### Searching crystals that contain indium for a chosen mean nearest-neighbour distance

To find a mean nearest-neighbour distance of 2.502 Å, within 0.020 Å, among 11 crystals that contain indium, we evaluate the candidates one at a time with PBEsol in VASP 6.6.1. The following table gives the known mean atomic mass of all candidates.

```
candidate	mean atomic mass (u)
GaIn5As2P4 (P1)	76
Y2Al3In3N8 (R-3m)	45
InAg2Au (F222)	132
AlGa4InAs2P4 (Cm)	58
VInSe4 (P2_1/c)	80
YSc3InN5 (Cm)	41
AlInSe3 (P6_3/mmc)	76
Sc2Al3In2N7 (R3m)	36
Al2In2AsN3 (P3m1)	50
InCd2AsO2 (I4/mmm)	74
AlInAsP (Pm)	62
```

Earlier results indicate that, within crystals that contain indium, the mean nearest-neighbour distance is mostly larger where the mean atomic mass is higher. This trend guides the selection.

The search starts with InAg2Au, whose mean nearest-neighbour distance comes out at 2.914 Å. The value lies above the target, and VInSe4, with a lower mean atomic mass of 80 u, comes next. The calculation yields 2.507 Å. The search therefore ends with this crystal, after two runs.